At which thickness of a film with (10-10) faces does the ionisation energy of AlP (wurtzite) reach 6.164 eV, within 0.003 eV? I answered this with HSE06@PBE calculations in GPAW 26.7.0. Before these calculations, the structures had been relaxed with PBEsol. Runs are possible at 6.7, 10, 13.4 and 16.7 Å and at no other settings.

First run: 10 Å, result 6.185 eV.

The value is above the target. To see which direction lowers it, I ran 13.4 Å next and got 6.166 eV. That is close enough to 6.164 eV, so I ended the search here.